## Screening of crystals that contain aluminium for a target effective electron mass

Calculations with SCAN in VASP 6.6.1 are performed on one candidate at a time to find which of 11 crystals that contain aluminium has an effective electron mass of 0.234 mₑ, within 0.010 mₑ. The crystal structures had previously been relaxed with PBEsol. The minimum direct gap of each candidate, known from earlier calculations, is listed in the following table.

| candidate | minimum direct gap (eV) |
|---|---|
| Al2SbAs (P3m1) | 0.75 |
| MgAlInO4 (R3m) | 3.41 |
| AlIn2Sb2P (I-4m2) | 0.47 |
| Al3PN2 (Cmc2_1) | 3.02 |
| ScZnAlO4 (R3m) | 3.75 |
| AlGaS3 (Cm) | 1.74 |
| Sc3Al2N5 (R-3m) | 1.95 |
| Al3InN4 (Pm) | 2.56 |
| ZnAlInO4 (R3m) | 2.31 |
| ScAlBi2O6 (C2/m) | 1.97 |
| ScAl2In3N6 (Cm) | 1.73 |

Earlier results indicate that, within crystals that contain aluminium, the effective electron mass mostly rises with the minimum direct gap: those with a larger minimum direct gap have a larger effective electron mass. The search was directed on this basis.

A value of 0.322 mₑ is found for the first candidate, MgAlInO4. This result is too high, so a crystal with a smaller minimum direct gap is taken next: Al3InN4, with a minimum direct gap of 2.56 eV. It gives 0.265 mₑ. A straight line through the last two results places the target at a minimum direct gap of about 2.10 eV. Of the remaining candidates, ScAlBi2O6 comes nearest (1.97 eV) and gives 0.230 mₑ. The target of 0.234 mₑ is reached within the tolerance, and the search was completed after three runs with this crystal.